Suppose we need an electron affinity of 4.027 eV, within 0.070 eV, and have 13 sheets that contain selenium to choose from. Using PBE+D3(BJ) in VASP 6.6.1, we calculate the electron affinity of one candidate after another.

We start from the band gap values of the candidates, which come from earlier calculations:

| candidate | form | band gap (eV) |
|---|---|---|
| ZrSn3Se8 | single layer | 0.233 |
| ZnCd3Se4 | single layer | 2.049 |
| SnSe2 | single layer | 0.759 |
| HfPt2Se6 | 2 layers | 0.572 |
| ZrPtSn2Se8 | single layer | 0.282 |
| Bi4Te3Se3 | single layer | 0.967 |
| PtSe2 | parallel, Se over a deeper Se | 0.216 |
| HfSn3Se8 | single layer | 0.300 |
| MgSbSe3 | single layer | 1.047 |
| ZrHfSnSe6 | 2 layers | 0.308 |
| Zr3Se2S4 | single layer | 0.703 |
| Bi2TeSe2 | 3 layers | 0.650 |
| GeAsSe | 3 layers | 1.556 |

Among sheets that contain selenium, a larger band gap mostly goes with a smaller electron affinity, according to earlier results. This helps us choose.

The calculation for HfPt2Se6, the first candidate, gives 4.637 eV. Since the value is too high, the next candidate has a larger band gap: Bi4Te3Se3 with 0.967 eV, giving 4.612 eV. That is too high, so the next crystal should have a larger band gap: GeAsSe, with 1.556 eV. It gives 3.963 eV. So this is the crystal we wanted, found after three runs.